At which biaxial strain in the (100) plane does the volume per atom of Sr2ZnN2 (I4/mmm) reach 18.9 Å³, within 0.1 Å³? Calculations with PBEsol in VASP answer this. Runs are possible only at -2, -1, 0, +1 and +2 %.

The first run, at 0 %, gives 18.6 Å³.
The current value is too low. Since stretching a crystal usually gives it more volume, the next run uses +1 %, which gives 18.9 Å³.
The target is met at +1 %, with 18.9 Å³.